The aim is to find, among 11 films that contain zinc, one with an ionisation energy of 6.75 eV (tolerance 0.09 eV). Candidates are calculated one by one using LDA in SIESTA 5.4.2.

For each candidate, the mean nearest-neighbour distance is already known from earlier calculations and is given here.

```
candidate,crystal structure,film,mean nearest-neighbour distance (Å)
BaZnAsF(100),P4/nmm,4.2 Å,2.479
SrZnTe2(110),–,"9 Å, Zn at the surface",2.900
Zn2CdHg3Te6(010),Cm,13.4 Å,2.670
ZnSnN2(11-20),R3m,6.8 Å,1.964
Mg2ZnCdO4(001),–,"12 Å, Cd at the surface",2.091
ZnF2(001),rutile,6.3 Å,1.905
Zn3Cd2F10(001),–,"8 Å, Cd at the surface",2.006
CaZn2Sb2(11-20),P-3m1,4.4 Å,2.709
ZnSe(11-20),wurtzite,4.0 Å,2.374
ZnSiO3(100),C2/m,17.6 Å,1.792
Mg2Zn3F10(001),–,"8 Å, Mg at the surface",1.937
```

Earlier work on films that contain zinc suggests that their mean nearest-neighbour distances and ionisation energies mostly move in opposite directions, a larger mean nearest-neighbour distance going with a lower ionisation energy. That guided the selection here.

First candidate: ZnSe(11-20), 6.19 eV. To bring the value up, a candidate with a smaller mean nearest-neighbour distance is needed. Mg2ZnCdO4(001), whose mean nearest-neighbour distance is 2.091 Å, gives 4.76 eV. Contrary to the rule of thumb, Mg2ZnCdO4(001) ended up further from the target. Evidently mean nearest-neighbour distance is not all that counts. The search goes on. With the result too low, the next choice is ZnSiO3(100), which has a smaller mean nearest-neighbour distance (1.792 Å). The calculation gives 6.80 eV. The result lies within the tolerance, which makes this the crystal being looked for.